The search described here concerns the share of Al replaced by Ga at which the bulk modulus of LiAlO2 (R-3m) attains 149.8 GPa, allowing a deviation of 2.0 GPa. It relies on calculations with MACE-MPA-0, run in MACE. Results can be obtained at 0, 33.3, 66.7 and 100 %, and at no other settings.

An initial calculation at 66.7 % yields 138.3 GPa. The result lies below the target. Since one run alone does not show which way to go, a further calculation follows at 100 %. It yields 125.1 GPa. According to a linear estimate from the last two runs, the target lies at about 38 %. The calculation is carried out at 33.3 %, the nearest available setting, and produces 150.5 GPa. The target is thereby reached within the tolerance, and the search closes after three runs.

The complete set of runs is given in the table below, in chronological order.

| share replaced (%) | bulk modulus (GPa) |
|---|---|
| 66.7 | 138.3 |
| 100 | 125.1 |
| 33.3 | 150.5 |